The aim here is to find the biaxial strain in the (0001) plane at which the volume per atom of Ge3Bi2Te6 (R3m) equals 30.95 Å³ to within 0.05 Å³. The calculations use rev-vdW-DF2 as implemented in VASP 6.6.1. Calculations are available only at -1.6, -0.8, 0, +0.8 and +1.6 %.

A first calculation at 0 % yields 30.69 Å³. It is known that stretching a crystal usually gives it more volume. Given a result that is too low, the search continued with +1.6 %, which gave 31.17 Å³. A straight line through the previous two results crosses the target at about +0.87 %. Taking the nearest available setting, +0.8 %, yields 30.93 Å³. The result is close enough to 30.95 Å³ to lie within the tolerance, so the search stops here.